# Young's modulus among crystals of space group Pm-3m

Problem: find one of 14 crystals of space group Pm-3m with a Young's modulus of 194.82 GPa, allowing 6.00 GPa. Calculations use PET-OMAD-S in UPET 0.3.1, one candidate at a time.

Values of mean nearest-neighbour distance for the candidates, known from earlier calculations, are given in the table.

```
candidate  mean nearest-neighbour distance (Å)
KNa3F4                                    2.44
Pb4Se3S                                   3.03
Cs3RbH4                                   3.09
Ge5As3                                    2.67
YSc3S4                                    2.62
Ba3MgS4                                   3.08
Ba4S3O                                    3.10
Zr4AsN3                                   2.41
Y4Se3S                                    2.81
LuRh3B                                    2.23
KNa3Cl4                                   2.91
BaSr3Cl8                                  3.02
SrSn3Te4                                  3.19
Sc4Se3N                                   2.60
```

The choice is guided by a trend seen in earlier results for crystals of space group Pm-3m: a larger mean nearest-neighbour distance mostly comes with a lower Young's modulus. We begin with Ge5As3 and obtain 74.90 GPa. The result falls short of the target. We therefore choose LuRh3B, whose mean nearest-neighbour distance is smaller (2.23 Å), and obtain 194.28 GPa. The condition is satisfied, and the search is complete after two runs.